The aim is to find the pressure at which Ta2Nb3N5 (C2/m) has a lattice parameter b of 3.0577 Å, within 0.0020 Å. The runs were made with PBEsol in the unnamed code. Calculations can be run only at the settings 0, 4, 8, 12 and 16 GPa, so the answer has to be taken from among these values.

The search starts at 12 GPa, with a result of 3.0379 Å. Here the value is too low, and pressure usually shortens the lattice parameters. This points to 4 GPa as the next setting, which yields 3.0570 Å. The target, 3.0577 Å, is reached within the tolerance, so the search ends.